**Finding the strain along [001] under uniaxial stress at which SiO2 (C2/c) reaches the wanted band gap**

This report tracks a search for the strain along [001] under uniaxial stress that brings the band gap of SiO2 (C2/c) to 6.336 eV within 0.004 eV, using r2SCAN in VASP. Relaxation of the structures was done earlier, with PBEsol. Calculations can be run at -1.6, -0.8, 0, +0.8 and +1.6 % and at no other settings.

We start at +1.6 % and obtain 6.205 eV. Since the first run, at an extreme setting, came out too low, settings on only one side are left. Next: +0.8 %, giving 6.264 eV.

The last two runs, joined by a straight line, point to about −0.18 %. The nearest setting available is 0 %, which gives 6.313 eV. The last step moved toward the target without reaching it. At −0.8 %, further on, the result is 6.334 eV. The target, 6.336 eV, is met within tolerance. Search complete.